To find the biaxial strain in the (0001) plane giving SiC (P6_3mc) an in-plane stress of 7.204 GPa (tolerance 2.000 GPa), a series of PBEsol+D3 calculations was run in GPAW. Runs are limited to -3, -1.5, +1.5 and +3 %.

Run 1 at -3 % gives -20.386 GPa. More stretching needs more tensile stress, and the value so far is too low. The next run accordingly uses +1.5 % and yields 8.529 GPa. This meets the target of 7.204 GPa within the tolerance, and the search stops here.